## Finding the biaxial strain in the (110) plane that gives TaNbC2 (P4/mmm) a target in-plane stress

Target: an in-plane stress of 9.669 GPa for TaNbC2 (P4/mmm), to within 1.000 GPa, by varying the biaxial strain in the (110) plane. Calculations were done with SevenNet-l3i5 in SevenNet 0.13.0. We can carry out calculations at -1.5, -0.75, +0.75 and +1.5 %, and at no other settings.

Starting at +0.75 %, we obtain 5.266 GPa. At this stage the value is too low. Given that more stretching needs more tensile stress, the next setting is +1.5 %, at 10.199 GPa.

That meets the tolerance, and the search finishes after two runs. Between the runs, an exact 9.669 GPa corresponds to roughly +1.419 %.